## Search among crystals of space group Cmc2_1 for a given maximum zone-centre phonon frequency without LO shift

Goal: among 13 crystals of space group Cmc2_1, find one with a maximum zone-centre phonon frequency without LO shift of 453.72 cm⁻¹ within 10.00 cm⁻¹. The maximum zone-centre phonon frequency without LO shift is computed with PET-MAD-S 1.6 in UPET 0.3.1 for one candidate after another. Earlier calculations give the mean nearest-neighbour distance for each candidate, as follows.

| candidate | mean nearest-neighbour distance (Å) |
|---|---|
| CsLaCdN2 | 2.449 |
| GeSn3C2 | 2.271 |
| Ag2SnSeS2 | 2.465 |
| Ag2SnTe2Se | 2.689 |
| PdPt2S3 | 2.320 |
| Ga3PN2 | 2.032 |
| MoP2 | 2.272 |
| Li2S3 | 2.260 |
| PdPt2Se3 | 2.474 |
| WAs2 | 2.476 |
| Ga3SbN2 | 2.097 |
| Si2As2O | 1.935 |
| Rb2S3 | 2.571 |

Earlier results for crystals of space group Cmc2_1 show that those with a larger mean nearest-neighbour distance mostly have a lower maximum zone-centre phonon frequency without LO shift. This relation guides the choice among the candidates. I began with Ag2SnSeS2. Its maximum zone-centre phonon frequency without LO shift comes out as 346.93 cm⁻¹. The value lies below the target, which points to a smaller mean nearest-neighbour distance. The next candidate is MoP2, with 2.272 Å, and it yields 485.23 cm⁻¹. Linear estimate from the last two results: a mean nearest-neighbour distance of about 2.316 Å. Nearest remaining candidate: PdPt2S3, with 2.320 Å. Result: 444.86 cm⁻¹. That matches the target of 453.72 cm⁻¹, and the search ends after three runs.